## Screening crystals that contain carbon by bulk modulus

The task: among 14 crystals that contain carbon, find one with a bulk modulus of 92.0 GPa, within 7.0 GPa. Each candidate is calculated in turn with PET-MAD-S 1.6 in UPET 0.3.1.

Earlier calculations give the formation energy of each candidate. The table lists them.

```
candidate   structure  formation energy (eV/atom)
LuYP4C4          P4/m                       0.229
Tl2CS            R-3m                       0.837
Si7SnC8          P3m1                      -0.122
Si5Ge4PbC2         Cm                       0.326
TaVC2             P-6                      -0.151
Ta3WC4           C2/c                      -0.501
GaInC3N6          R3c                      -0.107
Zr4C3N          Pm-3m                      -1.329
Al2TeC            R3m                      -0.072
HfTi3C4        P4/mmm                      -1.034
ZrNbRuC         P-6m2                      -0.503
NbSiC2         P6_3mc                       0.003
Ti2VCN2          P3m1                      -1.495
Si8GeSnC10         Pm                      -0.096
```

Earlier results for crystals that contain carbon show a trend. Those with a higher formation energy mostly have a lower bulk modulus. This guides the choice.

We start with NbSiC2. The result is 200.1 GPa.

Above target, so the search turns to a higher formation energy. Tl2CS has 0.837 eV/atom and gives 82.6 GPa.

Below target, so the search turns to a lower formation energy. Si5Ge4PbC2 has 0.326 eV/atom and gives 91.8 GPa.

This is within the tolerance. It is the crystal we were looking for.